### Finding a crystal with a wanted volume per atom among crystals with the spinel structure that contain oxygen

In this example, the question is which of 14 crystals with the spinel structure that contain oxygen has a volume per atom of 10.15 Å³, within 0.10 Å³. We calculate the volume per atom for one candidate at a time, using PBEsol in the unnamed plane-wave code.

The mean atomic mass of each candidate is already known, as listed in the table below.

| candidate | mean atomic mass (u) |
|---|---|
| In2CdO4 | 58.0 |
| Co2NiO4 | 34.4 |
| MgRh2O4 | 42.0 |
| MnCr2O4 | 31.8 |
| Cr2CoO4 | 32.4 |
| Sc2ZnO4 | 31.3 |
| ZnCr2O4 | 33.3 |
| Cr2FeO4 | 32.0 |
| Na2WO4 | 42.0 |
| Cr2NiO4 | 32.4 |
| MgIn2O4 | 45.4 |
| Ga2CdO4 | 45.1 |
| Cr2CuO4 | 33.1 |
| Ga2CoO4 | 37.5 |

What do earlier results for crystals with the spinel structure that contain oxygen tell us? Mostly, a higher mean atomic mass goes together with a larger volume per atom, and we will let this guide the choice.

1. The first candidate is Cr2CoO4, and its volume per atom comes out as 9.96 Å³.
2. That falls short, so the next candidate is ZnCr2O4, with a higher mean atomic mass of 33.3 u. Its result is 10.22 Å³.

Here ZnCr2O4 reaches 10.22 Å³ and meets the target. In total, two runs were needed.